The search concerns 9 crystals of four elements, and the goal is a density of 5.755 g/cm³, within 0.200 g/cm³. With MACE-MPA-0 in MACE, the candidates are calculated one at a time.

For every candidate the mean atomic mass is known in advance. The values are given below.

| candidate | mean atomic mass (u) |
|---|---|
| Mn4CdP4S (I4/mmm) | 48.81 |
| HfNbSi2O8 (P-4m2) | 37.96 |
| Mg2ZnSnO4 (P4/mmm) | 37.09 |
| Sr2TiMoS6 (I4/m) | 51.14 |
| Sr2NiWO6 (I4/m) | 51.38 |
| La2HfTe2N2 (P-6m2) | 105.65 |
| AlCoRuSn (P4mm) | 76.42 |
| NbReSi2Ge2 (Cm) | 80.09 |
| TiCuAgW (P4mm) | 100.78 |

Earlier results for crystals of four elements show that those with a higher mean atomic mass mostly have a higher density. This trend guides the choice of candidates.

The search starts with AlCoRuSn. Its density is 8.850 g/cm³. This is too high, so a crystal with a lower mean atomic mass comes next: HfNbSi2O8, with 37.96 u. It gives 6.239 g/cm³. With the last value too high, Mg2ZnSnO4 is taken next, as its mean atomic mass (37.09 u) is lower. The calculation yields 5.199 g/cm³. In this case the search yields no crystal that meets the requirement. According to the calculations and the rule that directed the choice of candidates, the mean atomic mass sought lies between 37.09 u and 37.96 u. None of the untried crystals has a value there. The closest of the results, 6.239 g/cm³, was obtained for HfNbSi2O8 in the course of three runs.